This run series determines the biaxial strain in its plane at which the ionisation energy of ZrHfSe4 (single layer) reaches 5.58 eV, within 0.01 eV. Each run is a PBE calculation in GPAW 26.7.0. The structures used here come from a prior relaxation with PBEsol. Only the settings 0, +1, +2 and +3 % are available for runs.

A first calculation is made at 0 %. It returns 5.38 eV.

An extreme setting was used first. Its result is too low. This leaves the settings on one side only. The workflow selects +2 % from them and obtains 5.58 eV. The run at +2 % gives 5.58 eV. This meets the target of 5.58 eV. The search took two runs.